This section finds the strain along [0001] under uniaxial stress giving Ge3Sn (R3m) a volume per atom of 27.37 Å³, within 0.03 Å³, using PBE calculations in VASP. Calculations are available only at -2, -1, 0, +1 and +2 %.

The first run, at 0 %, gives 27.19 Å³.

The current value is too low. Since stretching a crystal usually gives it more volume, the next setting is +1 %, which gives 27.37 Å³.

This value meets the target within the tolerance, and the search is finished after two runs.